This search looks for the pressure that gives Al (fcc) a phonon-limited resistivity at 300 K of 2.3 μΩ cm ± 0.1 μΩ cm. The runs are made with PBEsol in ABINIT. The available settings are limited to 0, 5, 10, 15 and 20 GPa.

The search starts at 10 GPa. The result is 1.7 μΩ cm. This is too low. One run does not show which way to go, so a second run follows at 0 GPa. It gives 2.3 μΩ cm. This is within the tolerance of the target. The search ends with two runs in total.